## Finding a target band gap among crystals that contain aluminium

The question was which of 14 crystals that contain aluminium had a band gap of 0.43 eV, within 0.10 eV. We calculated the band gap one candidate at a time, with PBE+D3 in CP2K. A prior relaxation with PBEsol supplied the crystal structures. The table below lists the known mean atomic mass of each candidate.

```
candidate	structure	mean atomic mass (u)
AlGaBi2	P3m1	128.7
Al2GaInSb4	Cm	90.7
Ga3AlAs4	P3m1	67.0
Al4Bi2O9	Pbam	44.7
Al3As2P	Imm2	43.6
LaAl2BiO6	R3	49.8
Mg3Al2N4	C2/c	20.3
Ga3AlN4	Cm	36.5
Al3As2P	Cc	43.6
Al5As2P3	I-4m2	37.8
Al3As2P	Cm	43.6
InAlN2	Pna2_1	42.5
AlGaIn2Se6	R3	80.0
Al2GaInN4	P4/mmm	36.8
```

We relied on a trend seen in crystals that contain aluminium. Where the mean atomic mass was higher, the band gap was mostly smaller. The next candidate was picked on that basis. First came Ga3AlN4. Its band gap was 2.42 eV. That was too high. So a crystal with a higher mean atomic mass came next: Al2GaInSb4, with 90.7 u. It gave 0.47 eV. This was the one. It met the target of 0.43 eV, and the search ended after two runs.